# Finding the strain along [001] under uniaxial stress that gives Zr2HfTiSi4 (Pm) a chosen uniaxial stress

We look for the strain along [001] under uniaxial stress that brings the uniaxial stress of Zr2HfTiSi4 (Pm) to 4.980 GPa, within 0.500 GPa, using PET-OMat-S calculations in UPET. Runs are possible only at the following settings: -2, -1, +1 and +2 %.

At +1 % the first run gives 2.553 GPa.

The result so far is too low. As more stretching needs more tensile stress, the search moves to +2 %, which yields 4.944 GPa.

This matches the target of 4.980 GPa within the tolerance, so the search ends after two runs.